We want to find, among 11 crystals of space group C2, one with a bulk modulus of 83.74 GPa give or take 6.00 GPa. Each candidate is calculated in turn using MACE with MACE-MPA-0+D3(BJ). The table below lists the formation energy of each candidate, taken from earlier calculations.

| candidate | formation energy (eV/atom) |
|---|---|
| Rb2Ag2SiGeO6 | -1.68 |
| Ge2CO6 | -1.55 |
| YScN2 | -1.95 |
| Hf3Si3N8 | -1.34 |
| CdGe2SnO7 | -1.78 |
| Mg2Zn3HgO6 | -1.78 |
| SiGe3C2O4 | -1.01 |
| LaScNb2O8 | -3.21 |
| MgHfIn6O12 | -2.00 |
| ZnCdP2O7 | -2.14 |
| Nb2BiSbCl16 | -1.30 |

Among crystals of space group C2, a higher formation energy has mostly gone with a lower bulk modulus in earlier results, and the search uses this to choose candidates. We start with Mg2Zn3HgO6, which gives 115.94 GPa. The result is above the target. Next is Ge2CO6, whose formation energy is higher at -1.55 eV/atom, and it comes out at 81.05 GPa. This is the crystal we were looking for, and the search ends here.